Question: which share of S replaced by Te brings the mean nearest-neighbour distance of SnS (Pnma) to 2.691 Å, within 0.020 Å? Method: r2SCAN+rVV10 in VASP. Calculations can be run at 0, 12.5, 62.5, 75 and 100 % and at no other settings.

The search starts at 12.5 %. The result there is 2.650 Å. The value is below the target. A second run at 0 % is needed to find the direction. It gives 2.629 Å. Wrong direction. The search switches to 75 %. There the value is 2.790 Å. Since the target falls between the values at 12.5 % and 75 %, the next setting is 62.5 %. It gives 2.746 Å. The results for 12.5 % and 62.5 % lie on either side of 2.691 Å. These two settings are neighbours, so nothing lies between them. Neither is close enough. 12.5 % comes closest, with 2.650 Å. Interpolating in a straight line gives about 34 %.